**Search among crystals that contain titanium for a given shear modulus**

Among 11 crystals that contain titanium, one is sought whose shear modulus lies within 5 GPa of 77 GPa. The shear modulus is obtained candidate by candidate from MACE-MPA-0 calculations in MACE. The following table gives, for each candidate, the volume per atom as found in earlier calculations.

| candidate | structure | volume per atom (Å³) |
|---|---|---|
| BaSrZrTiO6 | F-43m | 13.842 |
| ZrTi4N5 | Immm | 10.169 |
| TiGa | P4/mmm | 15.708 |
| TiW3Si2C6 | P31m | 11.927 |
| Zr2TiTaO8 | C2/m | 12.390 |
| Ti8C3N | C222 | 13.203 |
| TiTaB2 | P4/mmm | 11.842 |
| Ti3VCN3 | Amm2 | 9.364 |
| TiPt2SnS8 | C2/m | 21.337 |
| HfTiNb4Mn2P4 | Pm | 14.653 |
| SrTiNiAs2 | I-4m2 | 20.572 |

Earlier results for crystals that contain titanium show that those with a larger volume per atom mostly have a lower shear modulus. This guides the choice of candidate.

The first calculation, for Ti3VCN3, yields 176 GPa. The result exceeds the target. The next candidate is therefore TiGa, whose volume per atom is larger at 15.708 Å³, and it yields 71 GPa. Drawing a straight line through the two latest results gives a volume per atom of roughly 15.345 Å³. HfTiNb4Mn2P4, with 14.653 Å³, is nearest among those remaining and returns 77 GPa. That result is within the tolerance, and this crystal is therefore the one sought.